The aim is to find the pressure that brings the maximum zone-centre phonon frequency without LO shift of MgZn2SnO4 (P-42m) to 482.38 cm⁻¹ within 5.00 cm⁻¹. We calculate this with MACE-MPA-0+D3(BJ) in MACE. We compute this quantity only at 0, 4, 8 and 12 GPa.

Starting at 0 GPa, we obtain a value of 445.28 cm⁻¹. Because the first run sits at an extreme setting and its value falls short of the target, every remaining candidate lies on one side. The next run uses 4 GPa and yields 482.14 cm⁻¹. The result meets the tolerance, and no further runs are needed.